A survey of crystals that contain sulfur for a target minimum direct gap

Which of 9 crystals that contain sulfur attains a minimum direct gap of 2.208 eV, within a tolerance of 0.070 eV? Candidates are calculated in turn, at the LDA level in VASP.

The candidates, together with their mean atomic mass, already known, are set out below.

```
candidate          mean atomic mass (u)
AlS (P6_3/mmc)                     29.5
Al2Ga2Se3S (P3m1)                  57.8
Li2MgSiSe3S (Cm)                   41.9
Zn3TeSeS (Imm2)                    72.5
NaAg2SbS4 (I-42m)                  61.1
RbNa5S6 (Amm2)                     32.7
In4SeS5 (C2)                       69.9
HfPbSO2 (P4/mmm)                   89.9
In2SeS (P3m1)                      85.2
```

In earlier results for crystals that contain sulfur, the mean atomic masses and minimum direct gaps have mostly moved in opposite directions, a higher mean atomic mass usually meaning a smaller minimum direct gap. The selection follows this pattern. We begin with In4SeS5, which gives 0.340 eV. To raise the result, a candidate with a lower mean atomic mass is needed, and RbNa5S6 (32.7 u) is calculated next, giving 1.581 eV. As the result falls short of the target, the next candidate should have a lower mean atomic mass. AlS, with 29.5 u, yields 2.242 eV. This crystal therefore meets the requirement, and the search is complete.